Here we search 10 crystals that contain scandium for a volume per atom of 18.96 Å³. The tolerance is 0.40 Å³. We calculate one candidate after the other with PET-OMat-S in UPET.

The mean atomic mass is already known for every candidate. Here it is:

| candidate | structure | mean atomic mass (u) |
|---|---|---|
| KScHf2O6 | Pmm2 | 53.7 |
| ScBC | P6_3/mmc | 22.6 |
| Sc4AlN5 | I4/mmm | 27.7 |
| YSc3AlInN6 | Pmm2 | 37.5 |
| Sc2CoSiP4 | P-6m2 | 37.6 |
| YScN2 | Fd-3m | 40.5 |
| ScZnSb | half-Heusler | 77.4 |
| YSc3GaN5 | Cm | 36.4 |
| ScPt3 | Cu3Au type | 157.5 |
| ScAlCdAu | F-43m | 95.3 |

Earlier results give us a rule of thumb for crystals that contain scandium. When the mean atomic mass is higher, the volume per atom is mostly larger too. This guides which candidate we try. The first candidate is KScHf2O6. Its volume per atom comes out as 14.02 Å³. Too low. The next candidate should have a higher mean atomic mass. We choose ScAlCdAu, whose mean atomic mass is 95.3 u, and get 19.10 Å³. This is the crystal we were looking for.